This search concerns FePt (P4/mmm) and its minimum optical phonon frequency. The target is 174.76 cm⁻¹, with a tolerance of 0.40 cm⁻¹. The setting to vary is the biaxial strain in the (001) plane, and the runs use MEAM in LAMMPS. The available settings are limited to -1, -0.5, 0, +0.5 and +1 %.

At 0 %, the first run gives 172.71 cm⁻¹. The result is below the target. A single run gives no direction. So a second run follows at +0.5 %, and it gives 174.80 cm⁻¹. The result lies within the tolerance. The search took two runs in total. If we interpolate between the runs, exactly 174.76 cm⁻¹ corresponds to about +0.490 %.